This search looks for the strain along [11-20] under uniaxial stress that gives Al3As2P (P3m1) a band gap of 1.17 eV ± 0.01 eV. The runs are made with AM05 in VASP. The crystal structures used here were relaxed beforehand with PBE. Runs are possible only at -3, -2, -1 and 0 %.

The search starts at 0 %. The result is 1.35 eV. At the extreme setting of the first run, the value is too high. This leaves settings on one side only. The search moves to −1 %. It gives 1.26 eV.

By a straight line through the last two results, the target lies at about −2.0 %. The nearest setting available is −2 %. There the result is 1.17 eV. The result is close enough to the target. No further runs are needed.

Below is every run from this search, earliest first.

```json
[
  {"strain (%)": 0, "band gap (eV)": 1.35},
  {"strain (%)": -1, "band gap (eV)": 1.26},
  {"strain (%)": -2, "band gap (eV)": 1.17}
]
```